Search over share of Ga replaced by Al for a given band gap in InGaZnO4 (R3m)

This section looks for the share of Ga replaced by Al at which the band gap of InGaZnO4 (R3m) is 1.788 eV, within 0.030 eV. All runs use PBEsol in Quantum ESPRESSO. The accessible settings are limited to 0, 33.3, 66.7 and 100 %, and no intermediate values can be run.

The search starts at 66.7 %, which gives 1.601 eV. Since the value is too low and a single run gives no direction, a second run follows at 33.3 %, giving 1.399 eV. A straight line through the last two runs reaches the target at about 98 %. The nearest available setting is 100 %, which gives 1.805 eV. Here the result falls within the tolerance, which concludes the search.